The question addressed is at which strain along [001] under uniaxial stress the mean nearest-neighbour distance of Rh (fcc) comes to 2.701 Å, within 0.001 Å. It is answered with optB88-vdW calculations in CP2K. Only the settings -3, -2, -1 and 0 % are available for runs.

The first run, at -1 %, gives 2.710 Å. Because stretching a crystal usually moves its atoms apart, and the value so far is too high, the search was moved to -3 %. A value of 2.692 Å was found. A straight line through the last two runs reaches the target at about -2.0 %. The nearest available setting, -2 %, gives 2.701 Å. The tolerance is met, and the search is concluded after three runs.